This search varies the biaxial strain in the (001) plane for B2SbAs (P-4m2) until its density comes within 0.01 g/cm³ of 5.95 g/cm³. Each run uses PET-OMAD-S+D3(BJ) in UPET 0.3.1. Runs are possible only at -2.25, -1.5, -0.75 and 0 %.

The first run, at -0.75 %, gives 6.01 g/cm³. Because stretching a crystal usually lowers its density, a value that is too high calls for a step toward 0 %. That run yields 5.95 g/cm³. That is within the tolerance. The search ends after two runs.